Among 12 crystals that contain praseodymium, I look for one with a density of states near the Fermi level of 3.1 states/eV per atom, allowing 0.1 states/eV per atom either way. Each candidate is calculated separately with PBEsol in VASP.

Earlier calculations give the volume per atom of each candidate, listed in the table below.

| candidate | structure | volume per atom (Å³) |
|---|---|---|
| PrMnCoSi2 | I-4m2 | 14.8 |
| Pr2MnN2Cl2 | I4/mmm | 16.3 |
| PrGaO3 | cubic perovskite | 11.3 |
| PrZnPO | R-3m | 16.9 |
| Pr2CuO4 | I4/mmm | 12.8 |
| PrAl2Au2 | P4/nmm | 19.8 |
| PrAs | rock salt | 25.9 |
| Pr2Au2Sn | P4/mbm | 24.3 |
| PrB6 | Pm-3m | 9.8 |
| PrO | rock salt | 14.8 |
| Pr2TiCoO6 | Fm-3m | 11.0 |
| Pr2NiO4 | I4/mmm | 12.5 |

Earlier results for crystals that contain praseodymium show that those with a larger volume per atom mostly have a higher density of states near the Fermi level. I use this to guide my choice.

I start with Pr2NiO4, whose density of states near the Fermi level comes out as 2.0 states/eV per atom. Too low, so the next candidate should have a larger volume per atom. I pick PrAl2Au2, with 19.8 Å³, which gives 3.0 states/eV per atom. This candidate is the one I wanted, found after two runs.